Which strain along [001] under uniaxial stress gives Sc3HfN4 (Pm-3m) a volume per atom of 11.653 Å³, within 0.020 Å³? Calculations with revPBE in SIESTA will tell us. Our options for the calculation are -1.5, 0, +1.5 and +3 %. Any answer has to be one of these.

First we try +3 %, which gives 11.873 Å³. With the value too high, and given that stretching a crystal usually gives it more volume, the next setting to try is 0 %. It gives 11.654 Å³. Here the result is inside the tolerance, and the search is done after two runs.